Screening oxygen vacancies for a target defect formation energy

Using r2SCAN in VASP 6.6.1, I went through 15 oxygen vacancies one at a time to find one with a defect formation energy of 6.173 eV, allowing 0.100 eV. Values of maximum shift of a host atom for all candidates were available from earlier calculations, as follows:

```
candidate	crystal structure	defect	max. shift of a host atom (Å)
Ti3NbO8	Cmmm	O vacancy (site 3 of 3), cell of 23 atoms	0.41
K2TaNbO6	Amm2	O vacancy (site 4 of 5), cell of 29 atoms	0.19
Mg4ZnO5	C2/m	O vacancy (next to 5 Mg and 1 Zn), cell of 29 atoms	0.46
Na3ClO	Pm-3m	O vacancy, cell of 34 atoms	0.07
Zn4GeSnO8	F-43m	O vacancy (1-fold site), cell of 27 atoms	0.18
KPH2SO3	Cm	O vacancy (next to 1 H), cell of 31 atoms	1.00
HfSiGeSnO8	I-4m2	O vacancy (3-fold site), cell of 23 atoms	0.38
Cd2SnO4	Pbam	O vacancy (5-fold site), cell of 27 atoms	0.11
Sc2TaNbO8	P2	O vacancy (site 4 of 4), cell of 23 atoms	0.06
WMoO6	P4cc	O vacancy (next to 1 Mo), cell of 31 atoms	0.65
ZrHfO4	Pc	O vacancy (site 1 of 4), cell of 23 atoms	0.08
SrTiO3	cubic perovskite	O vacancy, cell of 39 atoms	0.11
In2O3	R3m	O vacancy (site 3 of 3), cell of 34 atoms	0.27
MoPO5	P4/n	O vacancy (1-fold site), cell of 27 atoms	0.51
La2Sn2O7	Fd-3m	O vacancy (next to 4 La), cell of 43 atoms	0.02
```

I relied on a trend seen in earlier results for oxygen vacancies: a larger maximum shift of a host atom mostly came with a lower defect formation energy.

First I calculated the O vacancy in ZrHfO4. Its defect formation energy was 6.857 eV. Too high, so I moved to a larger maximum shift of a host atom and tried the O vacancy in K2TaNbO6, whose maximum shift of a host atom is 0.19 Å. The result was 6.140 eV. The result was within the tolerance, so the search among the crystals ended here after two runs.